We searched among 10 crystals with the half-Heusler structure that contain platinum for one with an elastic constant C12 of 118 GPa, within 3 GPa, calculating the elastic constant C12 with r2SCAN in the unnamed plane-wave code for one candidate at a time.

The following table gives, for each candidate, the volume per atom known from earlier calculations.

```
candidate  volume per atom (Å³)
LuPtBi                    24.19
LaPtBi                    27.83
ZrPtSi                    18.98
CoPtSi                    13.60
HfPtSi                    18.66
MnPtSb                    19.99
DyPtBi                    25.24
ScPtSb                    21.36
TiPtGe                    17.53
YPtBi                     25.10
```

Among crystals with the half-Heusler structure that contain platinum, earlier results indicate that a larger volume per atom is mostly accompanied by a lower elastic constant C12. This relation was used to select the next candidate.

For the first candidate, LaPtBi, we obtain an elastic constant C12 of 53 GPa.

This is below the target, so we turned to a crystal with a smaller volume per atom, namely MnPtSb (19.99 Å³), which gives 101 GPa.

A straight line through the last two results puts the target at a volume per atom of about 17.21 Å³. Of those left, TiPtGe comes nearest (17.53 Å³), and it gives 137 GPa.

Going by a linear estimate through the last two results, the target lies at a volume per atom near 18.83 Å³. Among the remaining crystals, ZrPtSi is closest with 18.98 Å³, and it gives 128 GPa.

Taken together with the rule that guided the search, the results so far place the desired crystal at a volume per atom between 18.98 Å³ and 19.99 Å³. None of the candidates that remain untried falls within this interval, so the search ends here without a match. The closest value obtained was that of ZrPtSi, at 128 GPa.